**Search over thickness of a film with (10-10) faces for a chosen minimum direct gap of GaSb (wurtzite)**

Runs with r2SCAN in VASP are used to find the thickness of a film with (10-10) faces at which GaSb (wurtzite) reaches a minimum direct gap of 0.920 eV. A deviation of up to 0.006 eV is accepted. Calculations are available only at 3.7, 7.5, 11.2 and 14.9 Å.

The first run is at 14.9 Å. It gives 0.819 eV. The first run used an extreme setting. Its value was too low. Only settings on one side remain. The next run uses 7.5 Å. It gives 0.919 eV. The target of 0.920 eV is reached within the tolerance. The search ends after two runs.